To find which of 12 crystals of space group Amm2 that contain oxygen reaches an effective electron mass of 0.37 mₑ within 0.04 mₑ, candidates are calculated in turn with PBEsol in GPAW.

Previous calculations supply the band gap of all candidates, as shown in the table below.

| candidate | band gap (eV) |
|---|---|
| KScZr2O6 | 3.4 |
| KZr2AlO6 | 3.3 |
| BaHf2PbO6 | 3.6 |
| BaTi2SnO6 | 1.6 |
| GeSnO3 | 1.3 |
| Zr3HfO8 | 4.1 |
| NbPb2BiO6 | 1.5 |
| Zr3SnO8 | 3.0 |
| KScHf2O6 | 3.5 |
| Rb2KTa3B2O12 | 2.6 |
| Ca2HfSnO6 | 3.3 |
| BaTi2PbO6 | 2.2 |

In earlier results for crystals of space group Amm2 that contain oxygen, candidates with a larger band gap have mostly had a larger effective electron mass. This is used here to narrow the choice.

The search starts with KZr2AlO6. Its calculated effective electron mass is 0.63 mₑ. To bring the value down toward the target, we move to a smaller band gap with Zr3SnO8, whose band gap is 3.0 eV. Its result is 0.63 mₑ. As the result exceeds the target, we turn to a crystal with a smaller band gap, namely BaTi2PbO6 (2.2 eV), which yields 0.75 mₑ. Against the rule of thumb, BaTi2PbO6 gave a value further from the target. The band gap alone does not decide the outcome, and the search goes on. Since the last result is too high, NbPb2BiO6 is chosen next for its smaller band gap of 1.5 eV. The calculation gives 0.55 mₑ. Since the last result is too high, GeSnO3 is chosen next for its smaller band gap of 1.3 eV. The calculation gives 0.36 mₑ. This is the crystal the search was looking for, so no further candidates need to be checked.